Among 12 crystals that contain titanium, which one comes to a formation energy of -0.557 eV/atom, within 0.100 eV/atom? To find out, PBEsol calculations are run in VASP, one crystal at a time.

For each candidate, the mean nearest-neighbour distance is already available from earlier work. The table lists them.

| candidate | structure | mean nearest-neighbour distance (Å) |
|---|---|---|
| Ba3Ti2TaO9 | P4/mmm | 2.145 |
| CaZrTiPbO6 | Aem2 | 2.022 |
| HfTi2GeO8 | P2 | 1.920 |
| TiAl | R-3m | 2.844 |
| ZrTiW2Si4 | Pm | 2.513 |
| Ti2NbAl5Co4 | Pm | 2.533 |
| TiAlRu | I4mm | 2.598 |
| Hf3Ti2WN6 | Pm | 2.135 |
| Y2TiPbO6 | R32 | 2.033 |
| Ti3SiSe8 | C2/m | 2.480 |
| ScTiSi | P4/nmm | 2.705 |
| Ti2SiPb3O9 | P4/mmm | 2.047 |

Among crystals that contain titanium, a larger mean nearest-neighbour distance has mostly gone with a higher formation energy in earlier results. The search uses this to pick candidates.

The first candidate is Hf3Ti2WN6, with a formation energy of -1.655 eV/atom. Below the target. Next is Ti3SiSe8, with a mean nearest-neighbour distance of 2.480 Å, which is larger. The calculation gives -0.792 eV/atom. A straight line through the last two results puts the target at a mean nearest-neighbour distance of about 2.574 Å. Of the crystals left, TiAlRu comes nearest, at 2.598 Å, and gives -0.588 eV/atom. Since this lies within the tolerance, the search ends with this crystal.